Goal: a Debye temperature of 488 K, within 10 K, among 15 crystals that contain aluminium. Candidates are calculated singly with PET-OMAD-S in UPET.

Table: volume per atom for each candidate, taken from earlier calculations.

| candidate | volume per atom (Å³) |
|---|---|
| TiNbAl2W2C2 (P3m1) | 13.413 |
| Y2ScAlN4 (R3m) | 11.973 |
| Sc2Al3In3N8 (Cmm2) | 13.145 |
| Al3As2P (I-4m2) | 22.038 |
| AlGa2In2As5 (R3m) | 24.966 |
| Al5W (P6_322) | 15.114 |
| Ba3Al3Si2GeH3 (R3) | 20.488 |
| Al2Ga3InSb6 (P31m) | 29.662 |
| Al3Cu (Cmmm) | 14.677 |
| NbAl2W5 (P-4m2) | 15.475 |
| AlAuTe2 (R-3m) | 23.523 |
| Al4As2PN (R3m) | 18.895 |
| SrAlGeH (P3m1) | 18.722 |
| GaAl3As4 (R3m) | 22.860 |
| Al4AsP3 (P-43m) | 21.035 |

Guide for the search: in earlier results for crystals that contain aluminium, a larger volume per atom mostly came with a lower Debye temperature.

Starting with GaAl3As4, the Debye temperature comes out as 348 K.

The result is too low. With a smaller volume per atom of 15.475 Å³, NbAl2W5 is next and gives 379 K.

The value falls short of the target. A crystal with a smaller volume per atom is next, Y2ScAlN4 with 11.973 Å³, and it gives 672 K.

From a straight line through the two latest results, the target lies at a volume per atom of roughly 14.172 Å³. We take Al3Cu, with 14.677 Å³, and obtain 422 K.

The linear estimate from the last two results places the target near a volume per atom of 13.963 Å³. The closest candidate left is TiNbAl2W2C2 (13.413 Å³), which yields 488 K.

Its value matches the target of 488 K within the tolerance, so this is the crystal we were looking for.